Which of these 9 sheets that contain hafnium has a band gap of 2.6 eV, within 0.1 eV? We find out by calculating one candidate after another with r2SCAN+rVV10 in the unnamed plane-wave code. For every candidate, the mean nearest-neighbour distance is available from earlier calculations. They are listed below.

| candidate | form | mean nearest-neighbour distance (Å) |
|---|---|---|
| Hf4PtSe2S8 | single layer | 2.5122 |
| Hf3SnSe2S6 | single layer | 2.5675 |
| HfSn3S8 | 3 layers | 2.5634 |
| HfBrN | 2 layers | 2.3260 |
| Hf4PtTeSeS8 | single layer | 2.5232 |
| Hf4BrN4Cl3 | single layer | 2.2889 |
| HfSe2 | 3 layers | 2.6690 |
| HfS2 | single layer | 2.5429 |
| Hf3SnSe8 | single layer | 2.6791 |

Earlier results for sheets that contain hafnium show that those with a larger mean nearest-neighbour distance mostly have a smaller band gap. That guides the choice here.

The first run, for HfSe2, gives 0.8 eV.

The value falls short. A smaller mean nearest-neighbour distance should help, so HfBrN, at 2.3260 Å. It gives 2.5 eV.

This is the crystal that was sought, with a value matching 2.6 eV.